I wanted one of 15 crystals that contain hafnium with a formation energy of -0.71 eV/atom, within 0.10 eV/atom. The candidates were calculated one by one with r2SCAN in the unnamed plane-wave code. From earlier calculations we already know the mean nearest-neighbour distance of every candidate:

| candidate | mean nearest-neighbour distance (Å) |
|---|---|
| Zr3HfSi8 (P-1) | 2.563 |
| Sr4ZrHfTi2O12 (Pmm2) | 2.075 |
| Ba2Hf2S3O3 (Fmmm) | 2.427 |
| Hf2GaC (R-3m) | 2.429 |
| HfSiSnC (P3m1) | 2.278 |
| Hf2Ti3NbN6 (Cm) | 2.136 |
| Hf2Al3Pd (R-3m) | 2.733 |
| Ba2HfSe4 (I4/mmm) | 2.788 |
| ZrHf3Mo2N6 (R3) | 2.242 |
| Hf3Ta5N8 (Amm2) | 2.214 |
| Ba2HfNbO6 (P4/mmm) | 2.231 |
| HfTa3CN3 (Pm-3m) | 2.221 |
| HfZnBi (P4/mmm) | 3.048 |
| HfAl2PbO6 (R32) | 1.970 |
| ZrHfTi2O8 (C222) | 1.982 |

The earlier results for crystals that contain hafnium point to a trend: a larger mean nearest-neighbour distance mostly goes along with a higher formation energy. That's what guides the choice here.

1. Sr4ZrHfTi2O12 comes first, at -3.51 eV/atom.
2. Too low. Moving to a larger mean nearest-neighbour distance, the next candidate is Hf2Al3Pd (2.733 Å), which gives -0.68 eV/atom.

This crystal fits -0.71 eV/atom, which means the search is over after two runs.